An ionisation energy of 4.37 eV is wanted, within 0.10 eV. The candidates are 11 films with (010) faces. Each is calculated in turn, with revTPSS in VASP. Relaxation of the structures was done beforehand, with PBEsol. Earlier calculations give the following values of band gap for the candidates.

| candidate | crystal structure | film | band gap (eV) |
|---|---|---|---|
| Ge5Te2Se2S(010) | Cm | 8.0 Å | 0.53 |
| Y2Sc2InN5(010) | Immm | 9.3 Å | 0.75 |
| Al4Ga3In2N9(010) | – | 14 Å, In at the surface | 0.33 |
| GaHO2(010) | Pnma | 6.0 Å | 3.16 |
| AlIn2N3(010) | Imm2 | 10.2 Å | 0.69 |
| HfSiO4(010) | Cmmm | 13.0 Å | 1.60 |
| TaAlO4(010) | C2/c | 15.0 Å | 3.15 |
| Al2GaN3(010) | – | 14 Å, Al at the surface | 2.37 |
| KCSN(010) | Pbcm | 6.6 Å | 4.62 |
| GaIn2As2P(010) | Cm | 4.2 Å | 1.68 |
| Pb5SeS4(010) | Immm | 8.9 Å | 0.90 |

Earlier results are available for films with (010) faces. They show that those with a larger band gap mostly have a higher ionisation energy, and the candidates are chosen accordingly. The first candidate is GaHO2(010). Its ionisation energy comes out as 7.38 eV. The result is too high. A smaller band gap is therefore sought. Al4Ga3In2N9(010) is chosen (0.33 eV), and it gives 4.46 eV. This is the crystal that was looked for, and the search ends.